Using r2SCAN in the unnamed code, we calculate the maximum zone-centre phonon frequency without LO shift of one candidate after another from 8 crystals that contain sulfur until one comes within 10.0 cm⁻¹ of 2192.2 cm⁻¹.

Previous calculations provide the mean nearest-neighbour distance of each candidate, and the table below gathers them together.

| candidate | structure | mean nearest-neighbour distance (Å) |
|---|---|---|
| InAgS2 | I4/mcm | 2.641 |
| Ca2SeS | P-6m2 | 2.832 |
| Zn2Hg2TeSe2S | P3m1 | 2.509 |
| HfGeS4 | I4_1/a | 2.310 |
| Na2AlGaS4 | I-4 | 2.389 |
| AuCSN | R3m | 1.515 |
| YS | rock salt | 2.763 |
| Zn3Be2SeS4 | R3m | 2.210 |

For crystals that contain sulfur, previous results indicate that the maximum zone-centre phonon frequency without LO shift is mostly lower where the mean nearest-neighbour distance is larger. The search makes use of this when choosing the next crystal.

For the first candidate, Zn2Hg2TeSe2S, the maximum zone-centre phonon frequency without LO shift comes out at 300.1 cm⁻¹.

The result is below the target. We therefore move to a smaller mean nearest-neighbour distance and take AuCSN (1.515 Å), which gives 2190.6 cm⁻¹.

This is the crystal that was sought, so the search stops after two runs.